**Screening films that contain arsenic for a target electron affinity**

Using PBE+D3(BJ) in SIESTA, we calculate the electron affinity of 11 films that contain arsenic one by one until one reaches 4.150 eV within 0.040 eV. A relaxation with PBEsol precedes these calculations and fixes the structures. The table below lists the band gap of every candidate from earlier calculations.

| candidate | crystal structure | film | band gap (eV) |
|---|---|---|---|
| Ga2AsP(11-20) | P3m1 | 7.8 Å | 1.6 |
| Al4Ga2Sb3As3(11-20) | – | 9 Å, As at the surface | 0.9 |
| In2AsP(11-20) | R3m | 10.6 Å | 1.0 |
| Al2GaIn2As5(11-20) | R3m | 4.1 Å | 1.8 |
| Al4AsP3(010) | Cm | 9.8 Å | 0.9 |
| Al5As2P3(100) | Imm2 | 3.9 Å | 2.2 |
| Al5Sb4As(11-20) | R3m | 8.6 Å | 0.8 |
| AlGa2As3(100) | Imm2 | 6.0 Å | 0.3 |
| GaAlAs2(11-20) | P3m1 | 16.0 Å | 1.2 |
| Al2Ga3Sb2As3(11-20) | R3m | 4.1 Å | 1.6 |
| In5Sb3As2(110) | – | 12 Å, As at the surface | 0.6 |

The choice follows a trend in earlier results for films that contain arsenic: a larger band gap usually comes with a smaller electron affinity. Ga2AsP(11-20) comes first and gives 3.659 eV. The value falls short, so we move to Al4Ga2Sb3As3(11-20), with a smaller band gap of 0.9 eV. It returns 3.980 eV. A linear estimate from the last two results suggests a band gap of about 0.5 eV. Among those left, In5Sb3As2(110) is closest with 0.6 eV. Its result is 3.998 eV. Too low. The next candidate, AlGa2As3(100), has a smaller band gap (0.3 eV) and yields 4.784 eV. The screening stops at this point. For the target of 4.150 eV, the results so far and the guiding rule call for a band gap between 0.3 eV and 0.6 eV. None of the candidates still untried lies in that interval. Of the crystals computed, In5Sb3As2(110) comes closest, with 3.998 eV.